The density of 8 crystals of space group R3m that contain phosphorus is calculated one candidate at a time, with rev-vdW-DF2 in CP2K, until one comes within 0.080 g/cm³ of 3.329 g/cm³.

Known values of the mean atomic mass for all candidates are given in the table.

```
candidate  mean atomic mass (u)
ZnSiP2                     38.9
Y2Pt2SbP                  120.1
GePbP2                     85.4
SiSnP2                     52.2
AlBP2                      24.9
Ga5As3P2                   63.5
Al5As3P2                   42.2
In5As3P2                   86.1
```

Earlier results for crystals of space group R3m that contain phosphorus show that a higher mean atomic mass mostly goes with a higher density. This tendency guided the choice of candidates. The search begins with GePbP2, which gives 4.933 g/cm³. Since the result is too high, Ga5As3P2 is chosen next for its lower mean atomic mass of 63.5 u. Its calculated value is 4.682 g/cm³. The value exceeds the target. The next candidate therefore has a lower mean atomic mass: Al5As3P2, at 42.2 u, which gives 3.131 g/cm³. Since the result is too low, SiSnP2 is chosen next for its higher mean atomic mass of 52.2 u. Its calculated value is 3.311 g/cm³. This crystal is therefore the one sought.